**The pressure at which Hf4Ta3 (Imm2) reaches a target lattice parameter c**

The lattice parameter c of Hf4Ta3 (Imm2) is to be brought to 19.5285 Å, within 0.0300 Å, by adjusting the pressure. Each setting is calculated with LDA using VASP 6.6.1. Calculations are available only at the following settings: 0, 3, 6 and 12 GPa.

At 0 GPa, the first run yields 20.1497 Å. Because pressure usually shortens the lattice parameters, a value that is too high points the search towards 3 GPa, where the result is 19.9840 Å. On a straight line through the two latest runs, the target falls at about 11.2 GPa. At 12 GPa, the nearest setting, the value is 19.5426 Å. That is close enough to 19.5285 Å, and no further runs are made. In total three runs were needed.